**Finding the pressure that gives AlBN2 (Pmm2) a desired minimum direct gap**

Calculations with rVV10 in the unnamed code are used to determine the pressure at which AlBN2 (Pmm2) reaches a minimum direct gap of 2.958 eV, allowing a deviation of 0.020 eV. Calculations are available only at 0, 1.5, 3, 4.5 and 6 GPa, so the answer can be given only in terms of these settings.

At 0 GPa, the initial run produces 2.691 eV. The opening run used a setting at the limit of the range, and its value turned out to be too low. This left only one side of the range open, so the search moved on to 1.5 GPa, where the value was 2.797 eV.

Continuing in the same direction, since the last step did not go far enough, the next run at 4.5 GPa gives 2.969 eV. The search concludes at 4.5 GPa with a value of 2.969 eV, meeting the target of 2.958 eV after three runs. If one interpolates between the runs, exactly 2.958 eV is expected at about 4.31 GPa.